## Which of the crystals of space group P4/nmm has the wanted elastic constant C33

Candidates: 9 crystals of space group P4/nmm. Wanted: an elastic constant C33 of 128.40 GPa, tolerance 10.00 GPa. The elastic constant C33 is computed candidate by candidate with SevenNet-0 in SevenNet 0.13.0.

The following table gives the volume per atom of each candidate. All values come from earlier calculations.

| candidate | volume per atom (Å³) |
|---|---|
| MgPd2Sn2 | 21.324 |
| MgHgBi | 26.578 |
| TaAsO5 | 13.306 |
| CaTi2Sn2 | 25.110 |
| ZrMoN2 | 11.187 |
| TaPd | 16.762 |
| ThSbS | 25.674 |
| ZrNbN2 | 11.963 |
| Na2Ag2TeSe | 24.372 |

Earlier results for crystals of space group P4/nmm show a trend. Those with a larger volume per atom mostly have a lower elastic constant C33. This guides the choice of the next candidate. The search starts with CaTi2Sn2, which gives 96.76 GPa. That is too low. Next comes a crystal with a smaller volume per atom: MgPd2Sn2, at 21.324 Å³. It gives 124.99 GPa. This is the crystal the search was for. The search ends.